Here we search 12 crystals that contain aluminium for a density of 8.237 g/cm³. The tolerance is 0.200 g/cm³. We calculate one candidate after the other with PET-OMat-S in UPET 0.3.1.

Here is the mean atomic mass of each candidate. These values are already known.

```
candidate    structure  mean atomic mass (u)
AlIn3As2P2          Pm                 72.90
Ti3Ta3Al2C4      P-3m1                 65.70
Zr2Hf4AlGa        Pmm2                124.14
NbAlO4            C2/m                 30.65
AlNi4Ge3         Im-3m                 59.96
AlGa5PN5            Cm                 39.72
K4AlCuF8          C2/m                 28.49
Ti4AlGeC2        P-6m2                 39.39
Al5W2N7          P-6m2                 42.90
AlCoCu2           R-3m                 53.25
YSc2AlN4          C2/m                 32.73
Al2GaP3         Cmc2_1                 36.10
```

To choose, we use what earlier results show for crystals that contain aluminium. Those with a higher mean atomic mass mostly have a higher density as well.

The first candidate is YSc2AlN4. Its density comes out as 4.641 g/cm³. We are below the target. So we look for a higher mean atomic mass. Ti3Ta3Al2C4, at 65.70 u, gives 8.295 g/cm³. This is the crystal we were looking for.